### How the shear strain between [001] and [110] must be set to reach the wanted mean nearest-neighbour distance in MnNi (CsCl type)

The mean nearest-neighbour distance of MnNi (CsCl type) is to be brought to 2.4407 Å, within 0.0030 Å, by choosing the shear strain between [001] and [110]. Each run is a WC calculation in SIESTA 5.4.2. The runs are restricted to 0, +1.5, +3 and +4.5 %, and no other settings are available.

The first run, at 0 %, gives 2.4927 Å.

The first run, at the outermost setting, gave a value that is too high. With that, the search can only move in one direction. Next comes +1.5 %, with a result of 2.4750 Å.

A straight line through the two latest results meets the target near +4.4 %, so the next run is at +4.5 %: 2.4399 Å.

This falls within the tolerance, which ends the search.